The question here is at which biaxial strain in the (111) plane the mean nearest-neighbour distance of BP (zinc blende) reaches 1.93 Å, within 0.01 Å. We answer it with PET-MAD-S 1.6 calculations in UPET 0.3.1. The settings available for a run are -3.6, -2.4, -1.2 and 0 %, and nothing in between.

To begin, we calculate at 0 %. The result is 1.97 Å. The current result is too high. It is known that stretching a crystal usually moves its atoms apart, so the search continues with -1.2 %. This gives 1.95 Å. A linear estimate from the last two runs suggests -2.4 %. The nearest setting on offer is -2.4 %, and it gives 1.93 Å. That is close enough to 1.93 Å, and the search ends after three runs.

All runs are summarised in the following table, kept in the order in which they ran.

```
strain (%)  mean nearest-neighbour distance (Å)
0                                          1.97
-1.2                                       1.95
-2.4                                       1.93
```